The aim is to find which of 14 crystals that contain vanadium has a formation energy of −2.115 eV/atom, within 0.100 eV/atom. The formation energy is calculated for one candidate at a time with PBEsol in GPAW 26.7.0. Each candidate's mean atomic mass is known beforehand and is given in the table below.

```
candidate             mean atomic mass (u)
MgV2ZnO6 (Amm2)                       28.8
TaVCdO6 (P-1)                         48.9
BiVO4 (Cmmm)                          54.0
TaVO5 (Pmn2_1)                        44.6
NbV4Si3 (I4/mcm)                      47.6
ZrV9 (P-6m2)                          55.0
VFeBi (half-Heusler)                 105.3
V2O5 (Cmmm)                           26.0
TiNbV2S8 (Cmm2)                       41.6
HfV2Co2 (I4/mmm)                      79.6
TiV2RuO6 (R3)                         34.7
V3B2 (P4/mbm)                         34.9
VWSi2Ge2 (Amm2)                       72.7
V2GeC (P6_3/mmc)                      46.6
```

The choice is guided by earlier results for crystals that contain vanadium: a higher formation energy is mostly found where the mean atomic mass is higher.

Starting with V2GeC, the result is −0.560 eV/atom. Above target. Next is V2O5, chosen for its lower mean atomic mass (26.0 u), with the result −2.112 eV/atom. This crystal meets the target, which ends the search.